The task is to find, among 13 crystals of space group C2/m, a crystal whose mean nearest-neighbour distance is 2.051 Å within 0.030 Å. Each candidate is computed in turn with PBEsol in VASP.

Already available for each candidate is its mean atomic mass, as listed here.

| candidate | mean atomic mass (u) |
|---|---|
| Cd2HgC3N6 | 45.46 |
| YInCu2O4 | 49.35 |
| Ba2TaBiO6 | 76.06 |
| Y2Sc3N5 | 38.27 |
| LiInO | 45.92 |
| SrYbMg4Bi4 | 119.38 |
| Ba2LaTaO6 | 69.05 |
| Al5NiCu2Rh2 | 52.65 |
| In2Ge2O7 | 44.26 |
| TiMo | 71.91 |
| HfPbH6 | 48.97 |
| CoNi2Sn2S2 | 68.27 |
| NbVNi6 | 62.00 |

Earlier results for crystals of space group C2/m show that those with a higher mean atomic mass mostly have a larger mean nearest-neighbour distance. This guides the choice of the next candidate. We begin with Cd2HgC3N6 and obtain 1.522 Å. To bring the value up, the next candidate has a higher mean atomic mass: Ba2TaBiO6 (76.06 u). It returns 2.169 Å. Drawing a straight line through the last two points suggests a mean atomic mass of roughly 70.48 u. We take TiMo, with 71.91 u, and obtain 2.583 Å. For TiMo, the outcome runs against the tendency, so mean atomic mass does not account for everything. The search goes on. To bring the value down, HfPbH6 is calculated (mean atomic mass 48.97 u, lower): 2.041 Å. Here we have found the crystal in question, and no further run is needed.